Which of the crystals of space group P-6m2 has the maximum zone-centre phonon frequency without LO shift we want

Which of these 12 crystals of space group P-6m2 has a maximum zone-centre phonon frequency without LO shift of 218 cm⁻¹, within 10 cm⁻¹? We find out by running MACE-MPA-0 in MACE 0.3.16 on one candidate at a time. We know the mean nearest-neighbour distance of every candidate from earlier calculations. The table shows them.

| candidate | mean nearest-neighbour distance (Å) |
|---|---|
| Fe2SnPb | 2.69 |
| Mn2TeS | 2.66 |
| Al2GaInS6 | 2.46 |
| Au3Pd3Sn2 | 2.90 |
| Cr6CoCu | 2.42 |
| In2Ni3Ag | 2.61 |
| AlCo2Ag | 2.53 |
| Li6SeC | 2.23 |
| Ba2Sn2Te3Se3 | 3.02 |
| La4P2O3 | 2.57 |
| MgCuS2 | 2.36 |
| Al3Cu3Ir2 | 2.49 |

Among crystals of space group P-6m2, a larger mean nearest-neighbour distance mostly goes with a lower maximum zone-centre phonon frequency without LO shift, judging by earlier results. That guides our choice here.

The first candidate is Ba2Sn2Te3Se3, which gives 173 cm⁻¹. That is too low, so we pick a crystal with a smaller mean nearest-neighbour distance: Fe2SnPb, at 2.69 Å, which gives 201 cm⁻¹. A straight line through the last two results puts the target at a mean nearest-neighbour distance of about 2.49 Å. Of the crystals left, Al3Cu3Ir2 comes nearest, at 2.49 Å, and gives 380 cm⁻¹. Fitting a straight line to the last two results, we land at a mean nearest-neighbour distance of roughly 2.67 Å. Among those left, Mn2TeS is closest with 2.66 Å, and it gives 185 cm⁻¹. If we draw a straight line through the last two points, the target sits near a mean nearest-neighbour distance of 2.63 Å. The closest remaining candidate is In2Ni3Ag, at 2.61 Å, and it gives 227 cm⁻¹. This crystal fits 218 cm⁻¹, and the search ends here after five runs.